Among 12 crystals that contain tungsten, the aim is one with a density of states near the Fermi level of 0.656 states/eV per atom, within 0.020 states/eV per atom. Candidates are calculated one after another with LDA in SIESTA 5.4.2. Before these calculations, the structures were relaxed with PBEsol, a different method. Each candidate's mean atomic mass is known beforehand and listed here.

```
candidate	structure	mean atomic mass (u)
WSiC2	R3m	59.0
NbW2CN2	C2	83.4
WMo	Amm2	139.9
WMo	Cmmm	139.9
WN	wurtzite	98.9
W4N3	I4/mmm	111.1
TaNbW4	F-43m	168.2
TiTaWC3	Imm2	74.8
NbWC	P3m1	96.3
WMo2	Cmcm	125.2
WMoSi2C4	P3m1	48.0
ZrWN	P4/nmm	96.4
```

Earlier results for crystals that contain tungsten point to a rule that holds for most of them: a higher mean atomic mass goes with a higher density of states near the Fermi level. The candidates were picked on that basis.

TaNbW4 comes first. The calculation gives 1.044 states/eV per atom. Above the target. WN has a lower mean atomic mass, 98.9 u, and gives 0.661 states/eV per atom. This is the crystal in question. The search is finished after two runs.